Nb (bcc): finding the right share of Nb replaced by W for a target lattice parameter a

Here's the question. At what share of Nb replaced by W does the lattice parameter a of Nb (bcc) reach 3.21 Å, within 0.01 Å? We answer it with PBE calculations in SIESTA 5.4.2. We can't pick any setting we like. We can run at 0, 25, 50, 75 and 100 %, and only there.

First run: 25 %. Result: 3.27 Å.

We're above the target. Which way to move? One run can't say. So we try 0 %, and get 3.31 Å.

Oops, further off than before. We go the other way, to 50 %. It gives 3.24 Å.

Put a straight line through those two points. The target sits at roughly 71 %. We run 75 %, the nearest setting, and get 3.21 Å.

Close enough to 3.21 Å. We can stop.

To sum up, here are all the runs in the order we made them.

| share replaced (%) | a (Å) |
|---|---|
| 25 | 3.27 |
| 0 | 3.31 |
| 50 | 3.24 |
| 75 | 3.21 |